**Search among films with (010) faces that contain phosphorus for a target ionisation energy**

Using PBE+D3(BJ) in VASP, we calculate the ionisation energy of 8 films with (010) faces that contain phosphorus one by one until one reaches 4.42 eV within 0.03 eV. Relaxation of the structures was done earlier, with PBE.

The table lists the band gap of each candidate as obtained in earlier calculations.

```
candidate,crystal structure,film,band gap (eV)
Al2InSbP2(010),–,"12 Å, Sb at the surface",0.31
Al2InAsP2(010),–,"12 Å, As at the surface",1.03
Al2GaInP4(010),Cm,9.9 Å,1.13
Al2InP2N(010),–,"12 Å, N at the surface",0.54
In3AsP2(010),Imm2,19.2 Å,0.57
Al4InAs2P3(010),Cm,8.0 Å,1.33
Al2InP3(010),–,"12 Å, P at the surface",1.13
AlGa2P3(010),Imm2,11.7 Å,1.18
```

For films with (010) faces that contain phosphorus, earlier results link a larger band gap mostly to a higher ionisation energy. The next candidate is chosen accordingly. Al2InAsP2(010) comes first and gives 5.30 eV. Since the value is too high, we pick Al2InSbP2(010), whose band gap is smaller at 0.31 eV. The result is 4.44 eV. This is the crystal that was looked for, and the search ends.